# Setting the density of MnFe2Ni9 (P4/mmm) by variation of biaxial strain in the (001) plane

Calculations (MEAM, LAMMPS 22 Jul 2025) are used to find at which biaxial strain in the (001) plane the density of MnFe2Ni9 (P4/mmm) equals 8.480 g/cm³, to within 0.009 g/cm³. Calculations can be carried out at 0, +0.75, +1.5 and +2.25 % and at no other settings.

At 0 %, 8.546 g/cm³ is obtained. Because stretching a crystal usually lowers its density, and the value obtained so far is too high, the search was moved to +0.75 %. This run gave 8.485 g/cm³. This falls within the tolerance, so no further settings were tried.